The density of crystals that contain phosphorus: a screening study

The search covers 14 crystals that contain phosphorus, with a target density of 3.0 g/cm³ and a tolerance of 0.3 g/cm³. The density of one candidate at a time is calculated with r2SCAN+rVV10 in VASP. For every candidate, the mean atomic mass is known in advance, as listed here.

```
candidate   structure  mean atomic mass (u)
Ga6Sb3As2P         Pm                 80.37
AlPS4             I-4                 31.03
Al4AsP3          Amm2                 34.47
Cu3P         P6_3/mmc                 55.40
AsPTe2Se          R3m                 88.01
In2B3PN4          R3m                 34.91
B2PN               Cm                 16.65
Ga3AsP2          P3m1                 57.67
BP              P-6m2                 20.89
WP2            I4/mmm                 81.93
GaBP2           P-4m2                 35.62
AgMoP2Se6          C2                 73.96
PtP2            P-3m1                 85.68
NbTl3P2Cl2       Fmm2                104.86
```

Among crystals that contain phosphorus, those with a higher mean atomic mass have mostly had a higher density in earlier results, and the search uses this as a guide.

1. For BP, the first candidate, the density comes out as 2.1 g/cm³.
2. This is below the target, so the next candidate has a higher mean atomic mass: AlPS4, with a mean atomic mass of 31.03 u. It gives 2.3 g/cm³.
3. Drawing a straight line through the two latest results gives a mean atomic mass of roughly 66.52 u. Among the candidates left, AgMoP2Se6 (73.96 u) is closest and gives 5.1 g/cm³.
4. A straight line through the last two results puts the target at a mean atomic mass of about 41.76 u. Of the remaining candidates, GaBP2 comes nearest (35.62 u) and gives 3.8 g/cm³.
5. Too high. Moving to a lower mean atomic mass, the next candidate is Al4AsP3 (34.47 u), with a result of 2.7 g/cm³.

At 2.7 g/cm³, the result for Al4AsP3 meets the target. In total, five runs were made.